A screen of crystals of four elements for a target transverse speed of sound

Our target is a transverse speed of sound of 4.230 km/s, within 0.100 km/s, among 9 crystals of four elements. Candidates are calculated one at a time with PET-MAD-S 1.6 in UPET.

The mean atomic mass of each candidate is already available, as the following table shows.

| candidate | structure | mean atomic mass (u) |
|---|---|---|
| K2BiSbTe4 | C2/m | 114.9 |
| Hf2TaNbN4 | P-6m2 | 85.9 |
| LiMgAlF6 | P312 | 19.1 |
| Zr2Hf2C3N | R-3m | 73.7 |
| Ga3In2As2N3 | C2 | 63.1 |
| Nb5MoP3C3 | P3m1 | 57.5 |
| Y6ScInN8 | C2/m | 50.3 |
| Al2In4PN5 | P3m1 | 51.2 |
| Pb4TeSeS2 | P2/m | 137.4 |

Earlier work on crystals of four elements shows that their mean atomic mass and transverse speed of sound mostly move in opposite directions: a higher mean atomic mass tends to mean a lower transverse speed of sound. This informs our choice. The search starts with Zr2Hf2C3N, which gives 4.011 km/s. Being below the target, this calls for a candidate with a lower mean atomic mass. Ga3In2As2N3, at 63.1 u, gives 2.995 km/s. Contrary to the rule of thumb, Ga3In2As2N3 takes us further from the target. The mean atomic mass evidently does not decide everything, and the search goes on. To bring the result up, we pick a crystal with a lower mean atomic mass, namely LiMgAlF6 (19.1 u), and obtain 4.267 km/s. This meets the target of 4.230 km/s within the tolerance, so the search ends with this crystal.